Setting the mean nearest-neighbour distance of Li2LaIn (Heusler) through the pressure

Calculations with PBE in SIESTA 5.4.2 are used to find at which pressure the mean nearest-neighbour distance of Li2LaIn (Heusler) comes to 3.0476 Å, within 0.0030 Å. Runs are possible only at 0, 0.5, 1 and 2 GPa.

The first run, at 0 GPa, gives 3.0970 Å.

The last result is too high, and pressure usually brings the atoms closer together. The next setting is 0.5 GPa. It yields 3.0848 Å.

From a straight line through the last two points, the target lies at about 2.02 GPa. The run at 2 GPa gives 3.0469 Å.

This lies within the tolerance. The search stops here, after three runs.